**Effect of biaxial strain in the (010) plane on the band gap of AuTeI (P2_1/c)**

The question is which biaxial strain in the (010) plane brings the band gap of AuTeI (P2_1/c) to 0.72 eV, within 0.02 eV. It is answered with revPBE+D3(BJ) in CP2K. Before these calculations, all structures had been relaxed with PBE+D3(BJ). The data set covers -3, -1.5, 0, +1.5 and +3 % and no other settings.

The first run, at 0 %, gives 0.84 eV.
This is above the target, and the direction is not yet known. The next run is at +1.5 % and gives 0.95 eV.
The last two runs give a linear estimate of about −1.6 %. The next run is at −1.5 %, the nearest available setting. It gives 0.71 eV.
This matches the target of 0.72 eV within the tolerance. The search stops after three runs.